The search seeks, among 11 crystals of space group P-4m2, one with an elastic constant C33 of 164.9 GPa to within 5.0 GPa, calculating each candidate in turn with SevenNet-l3i5 in SevenNet.

For each candidate, the volume per atom from earlier calculations is as follows.

```
candidate   volume per atom (Å³)
Zn4TeSeS2                  23.31
Al2SbP                     25.39
InTlAs2                    30.86
Sc2MnFeSi2                 16.05
GaInAs2                    26.70
NbCo3Cu3Os                 12.42
In3AuP2Te2                 30.34
GaInSb2                    33.11
GaInBi2                    36.54
SiGe2Sn                    25.21
La2O3                      18.80
```

Earlier results for crystals of space group P-4m2 show that those with a larger volume per atom mostly have a lower elastic constant C33, which guides the choice of candidates.

Starting with In3AuP2Te2, the result is 71.2 GPa. Since the value is too low, La2O3 follows, with its smaller volume per atom of 18.80 Å³. The result is 167.0 GPa. This crystal meets the criterion, and the search concludes after two runs.